# A search among crystals of three elements for a chosen volume per atom

Here the question is which of 9 crystals of three elements reaches a volume per atom of 12.32 Å³, give or take 0.70 Å³. The volume per atom is computed for one candidate at a time, with MACE-MPA-0 in MACE. The mean atomic mass of each candidate is already known and is listed below.

\begin{tabular}{lrr}
\hline
candidate & structure & mean atomic mass (u) \\
\hline
Ge2Bi2S5 & Cm & 80.4 \\
Ga5Sb3As2 & R3m & 86.4 \\
SiPbO4 & Pmn2\_1 & 49.9 \\
LaGaGe & I-4m2 & 93.8 \\
Al3GaSb4 & I2\_12\_12\_1 & 79.7 \\
LuYTl6 & P4/mmm & 186.3 \\
TiNbGe4 & Amm2 & 71.9 \\
MgBe3O4 & Cm & 14.4 \\
MnHgF4 & P-43m & 55.3 \\
\hline
\end{tabular}

Among crystals of three elements, a higher mean atomic mass has mostly gone with a larger volume per atom in earlier results. This guides which candidate to try next. We start with MnHgF4, which gives 19.38 Å³. This is too high, so we move to a crystal with a lower mean atomic mass: MgBe3O4, with 14.4 u. It gives 8.36 Å³. The result lies below the target, so we pick SiPbO4, whose mean atomic mass of 49.9 u is higher. Its result is 11.15 Å³. After three runs, we stop the search without having found the crystal we were looking for. The rule we followed, together with the values obtained so far, places the wanted mean atomic mass between 49.9 u and 55.3 u. No candidate left on the list lies in that interval. The nearest value we obtained was 11.15 Å³, for SiPbO4.